# Finding a crystal with a given minimum direct gap among crystals that contain hydrogen

Calculations with HSE06 (VASP) were run on one candidate after the other to find which of 14 crystals that contain hydrogen has a minimum direct gap of 4.5 eV, with a tolerance of 0.1 eV. Before these calculations, the structures had been relaxed with r2SCAN. Below, the candidates are listed together with their mean atomic mass, which is known beforehand.

```
candidate,structure,mean atomic mass (u)
SrPH,R3m,39.87
MgHF,P4/nmm,14.77
Lu2H2C,I-4m2,72.79
MgH2,Pa-3,8.77
Sr2H3NO6,P-62m,24.02
SrAlSnH,P3m1,58.58
NaH,rock salt,12.00
MnHO2,P2_1/c,21.99
SrAsH,R3m,54.52
MgH2,Pbcn,8.77
Y2H2C,I-4m2,38.37
BaPH,R3m,56.44
Ba2H3NO6,P-62m,32.31
Sc2H2C,I-4m2,20.79
```

The choice of candidates was guided by earlier results for crystals that contain hydrogen, in which those with a higher mean atomic mass mostly show a smaller minimum direct gap.

For NaH, the first candidate, the result is 5.8 eV.

Too high. A crystal with a higher mean atomic mass is chosen, Ba2H3NO6 (32.31 u), and gives 4.6 eV.

This matches 4.5 eV within the tolerance, and the search ends with this crystal.